# The refractive index of Li3TaSe3S (R3m) as a function of share of Li replaced by Na

The aim was to find the share of Li replaced by Na at which the refractive index of Li3TaSe3S (R3m) came to 1.751, within 0.020. The runs used SG4 in VASP 6.6.1. The calculations started from structures that had already been relaxed with r2SCAN. Only a fixed set of settings was available for the simulations: 0, 33.3, 66.7 and 100 %.

Starting at 100 %, the calculation returned 1.563. The first run had used the setting at one end of the range, and its value came out too low. That left only settings on one side, so the next run used 33.3 %, which gave 1.717.

Since the last step had not gone far enough, a run at 0 % followed. It gave 1.809. Although 1.751 fell between the values for 0 % and 33.3 %, neither was within the tolerance, and no setting lay between them. 33.3 % was the closer, giving 1.717. A straight-line estimate between the pair placed the target at about 21 %.